For GaN (wurtzite), we searched for the biaxial strain in the (0001) plane that brings the band gap to 3.334 eV, allowing a deviation of 0.020 eV, using GLLB-SC as implemented in GPAW 26.7.0. The crystal structures had been relaxed with PBEsol before these calculations. Runs are available at -1.5, -0.75, 0, +0.75 and +1.5 % and at no other settings.

The first run, at 0 %, gives 3.227 eV. This is too low. We needed a second point to see which direction helps and chose +0.75 %, which gives 3.134 eV. From a straight line through the last pair of results, the target should be reached near −0.86 %. The nearest setting available to us is −0.75 %, and it yields 3.280 eV. A straight line through the last two runs reaches the target at about −1.30 %. The nearest available setting is −1.5 %, which gives 3.321 eV. This meets the target of 3.334 eV within the tolerance, which concludes the search.